For TaMo3N4 (P-3m1), the thickness of a film with (10-10) faces is sought at which the work function equals 4.621 eV, with a tolerance of 0.020 eV. The values are obtained from calculations with PBEsol in VASP 6.6.1. For this purpose, computations are limited to the values 4.9, 7.4, 9.9 and 12.3 Å.

The first run, at 9.9 Å, gives 4.699 eV. The value exceeds the target, but one run gives no indication of the direction to take. A second run at 4.9 Å gives 4.407 eV. With the target bracketed by the runs at 4.9 Å and 9.9 Å, an intermediate setting of 7.4 Å is tried, giving 4.629 eV. With this result the target of 4.621 eV is met within the tolerance, and the search is complete.

All of the runs are collected below, in the sequence in which they were made.

```
thickness (Å)  work function (eV)
9.9                         4.699
4.9                         4.407
7.4                         4.629
```